This memo tracks a search: for Cd2TeSe (R3m), what biaxial strain in the (0001) plane brings the mean nearest-neighbour distance to 2.7057 Å within 0.0020 Å? Each run uses r2SCAN+rVV10 in the unnamed code. The settings available for runs are -2, -1, 0, +1 and +2 %, and only those.

Our first run is at 0 %. It comes out at 2.6877 Å. So far the result is too low. We know that stretching a crystal usually moves its atoms apart, so that points to +1 % as the next setting. It gives 2.6960 Å.

The straight line through the two most recent runs hits the target around +2.2 %. At +2 %, the nearest available setting, we get 2.7045 Å. The search ends here, since this is within the tolerance. Total: three runs.